**A target maximum gap near the Fermi level among point defects in crystals that contain silicon**

Target: a maximum gap near the Fermi level of 3.3 eV, with a tolerance of 0.1 eV, from a pool of 12 point defects in crystals that contain silicon. We calculate candidates one by one with PBEsol in the unnamed plane-wave code.

Earlier calculations provide the distance to the site's neighbours for every candidate, listed in the following table.

```
candidate,crystal structure,defect,mean distance to neighbours (Å)
SiO2,C2,25% Sb,1.9759
TiSiO4,C2,"B-doped, cell of 36 atoms",1.4531
Si13Sn,R3,"Co-doped, cell of 28 atoms",2.2582
HfSiC2,P3m1,"Ga-doped, cell of 72 atoms",2.1084
ThHfSi2O8,I-4m2,"F-doped, cell of 36 atoms",1.6210
ZnCu2SiSe4,I-4,"Ga-doped, cell of 32 atoms",2.4905
CdSiP2,I-42d,"Ni-doped, cell of 40 atoms",2.2332
In2Si2O7,C2/m,"Pb-doped, cell of 33 atoms",2.3549
TiNiSi,half-Heusler,"Co-doped, cell of 24 atoms",2.3711
CaSiO3,cubic perovskite,"Bi-doped, cell of 40 atoms",2.0374
Si7Ge3,Imm2,6.67% As,2.4494
Ca2SiO4,I4/mmm,2.78% Se,2.2042
```

Among point defects in crystals that contain silicon, a larger distance to the site's neighbours has mostly gone with a smaller maximum gap near the Fermi level in earlier results. That guides which candidate we try.

1. Starting with Si7Ge3 with 6.67% As, we get 0.4 eV.
2. Since that is too low, we choose Bi-doped CaSiO3, with a smaller distance to the site's neighbours of 2.0374 Å, and obtain 3.3 eV.

That is close enough to 3.3 eV. This crystal is the answer, and the search took two runs.